The question here is at which pressure the lattice parameter a of SrTi2PbO6 (P4mm) reaches 5.5303 Å, within 0.0020 Å. We answer it with SevenNet-l3i5 calculations in SevenNet 0.13.0. The available settings are limited to 0, 2.5, 5 and 7.5 GPa.

At 0 GPa, the first calculation yields 5.5522 Å. Our current value is too high, and pressure usually shortens the lattice parameters. The search therefore moves to 5 GPa, which gives 5.5312 Å. The result falls within the tolerance, so the search is finished after two runs.